At which biaxial strain in the (0001) plane does the Fermi velocity of ZrMoN2 (R-3m) equal 4.56 ×10⁵ m/s, within 0.05 ×10⁵ m/s? Calculations with WC in SIESTA 5.4.2 settle it. Before these calculations, the structures had been relaxed with PBEsol. The search is limited to -1.5, -0.75, 0, +0.75 and +1.5 %. Runs cannot be made at any other setting.

First run: at 0 %, the value is 4.81 ×10⁵ m/s. That is too high. The direction is not yet known. A second run goes at +0.75 %. It gives 4.57 ×10⁵ m/s. This is within the tolerance. The search ends.